Determination of the strain along [111] under uniaxial stress at which NaI (rock salt) attains a specified minimum direct gap

For NaI (rock salt), runs with r2SCAN in GPAW 26.7.0 were used to locate the strain along [111] under uniaxial stress that gives a minimum direct gap of 4.400 eV ± 0.007 eV. The search is restricted to the computed settings, namely -4.5, -3, -1.5 and 0 %.

The first run, at 0 %, gives 4.448 eV. A value that is too high at the outermost setting leaves only one direction open. This was the outcome of the first run, and the search continued with -3 %, which gave 4.355 eV. A linear estimate from the last two results places the target near -1.5 %. The closest setting, -1.5 %, gives 4.404 eV. The result is close enough to 4.400 eV, so no further runs are needed. The search took three runs.